The question to be answered is at which strain along [001] under uniaxial stress the density of Ga2B3P5 (Imm2) reaches 3.79 g/cm³, within 0.01 g/cm³. It is answered by calculations with PET-OMAD-S+D3(BJ) in UPET 0.3.1. Calculations can be carried out at the following settings only: -2.4, -1.2, 0, +1.2 and +2.4 %.

First, the calculation is carried out at +1.2 %. The result is 3.82 g/cm³. It is known that stretching a crystal usually lowers its density. With the current value too high, the setting is therefore moved to +2.4 %, and 3.79 g/cm³ is obtained. The result agrees with the target within the tolerance, so the search is stopped after two runs.